Selection of crystals of space group Cm that contain oxygen by band gap

WC calculations in GPAW are used to find, among 9 crystals of space group Cm that contain oxygen, one with a band gap of 3.84 eV. A result within 0.10 eV counts as a match. Candidates are calculated one by one. The crystal structures had been relaxed with PBEsol before these calculations.

The mean atomic mass is available for all candidates before the search. The list follows.

| candidate | mean atomic mass (u) |
|---|---|
| Zn3CdO4 | 46.6 |
| Sc2AlGaO6 | 28.3 |
| Y2SiGeO7 | 35.5 |
| AlGaO3 | 28.9 |
| Zn4Te3O | 82.5 |
| Ga3InO6 | 42.0 |
| Zn4Se3O | 64.3 |
| WMo2TeO12 | 43.5 |
| Zn4S3O | 46.7 |

Earlier results for crystals of space group Cm that contain oxygen show that a higher mean atomic mass mostly goes with a smaller band gap. This guides the choice of candidates.

1. The search starts with Zn4S3O. The result is 0.67 eV.
2. This is too low. A crystal with a lower mean atomic mass is next: Sc2AlGaO6, with 28.3 u. It gives 3.90 eV.

The search ends with this crystal, after two runs. Its result is within the tolerance.